Which of 10 crystals that contain aluminium has a minimum direct gap of 0.508 eV, within 0.090 eV? I calculate the minimum direct gap with SCAN in VASP, one candidate at a time.

For each candidate, the mean nearest-neighbour distance is known from earlier calculations and is given here.

| candidate | mean nearest-neighbour distance (Å) |
|---|---|
| InAlSb2 (P3m1) | 2.713 |
| LaAl2InO6 (R32) | 1.970 |
| AlCuO2 (R-3m) | 1.870 |
| Al2BP3 (P3m1) | 2.167 |
| AlInAs2 (R3m) | 2.496 |
| Al3Ga2In3N8 (Pm) | 1.937 |
| AlGaInAs3 (Imm2) | 2.489 |
| AlAuAsI (R3m) | 2.460 |
| ZrAl2PbO6 (R32) | 1.966 |
| La2YAlO6 (P3m1) | 2.189 |

Among crystals that contain aluminium, a larger mean nearest-neighbour distance mostly goes with a smaller minimum direct gap, as earlier results show. This tells me which candidate to try.

The first candidate is AlGaInAs3. Its minimum direct gap comes out as 0.807 eV.

Since the value is too high, I choose a crystal with a larger mean nearest-neighbour distance, namely AlInAs2 at 2.496 Å. Its result is 0.944 eV.

With AlInAs2 the value moved the wrong way, which shows that the mean nearest-neighbour distance is not the only thing that matters. The search goes on. To bring the value down, I go to a crystal with a larger mean nearest-neighbour distance: InAlSb2 (2.713 Å). It gives 0.550 eV.

With this crystal I have found the one with 0.508 eV, after three runs in all.